# Screening crystals of space group P3m1 by maximum atomic spin moment

The task is to find, among 13 crystals of space group P3m1, a crystal whose maximum atomic spin moment is 6.5 μB to within 0.2 μB. I run PBE calculations in VASP 6.6.1 for one candidate after another.

The following table lists the volume per atom for every candidate, as known from earlier calculations.

| candidate | volume per atom (Å³) |
|---|---|
| CrFeN2 | 10.06 |
| MgCu5O6 | 11.78 |
| CoNi2Pt3Si3 | 14.75 |
| Mn2Zn2Te3Se | 23.15 |
| CoNiCu | 11.24 |
| EuCd2SbAs | 27.89 |
| ZrCrMo4N6 | 10.17 |
| CoNiGe | 11.76 |
| Co5CuAg6 | 14.61 |
| TiCr4CN4 | 8.47 |
| V3Co2NiSi3 | 13.57 |
| FeCuSe2 | 21.55 |
| Co5Ag6Ir | 14.75 |

I choose the next candidate using a trend from earlier results: in crystals of space group P3m1, a larger volume per atom mostly comes with a larger maximum atomic spin moment.

I begin the search with ZrCrMo4N6 and obtain a maximum atomic spin moment of 1.4 μB.

The result lies below the target. Next I take EuCd2SbAs, with a larger volume per atom of 27.89 Å³, and obtain 6.6 μB.

With this crystal I have found the one with 6.5 μB, after two runs in all.